At which pressure does the lattice parameter a of W4MoN5 (Cm) come to 12.6240 Å, within 0.0030 Å? I used CHGNet 0.3.0 calculations in the chgnet package to find out. My runs can be set up at 0, 4, 8 and 12 GPa and nowhere else.

I started at 0 GPa, which gives 12.6813 Å.

The current value is too high. From physics, pressure usually shortens the lattice parameters. The next setting is therefore 4 GPa, and there the value is 12.6628 Å.

The linear estimate from the last two runs is about 12.4 GPa. I used 12 GPa, the nearest setting available, and it gives 12.6258 Å.

This is within the tolerance, so I ended the search here.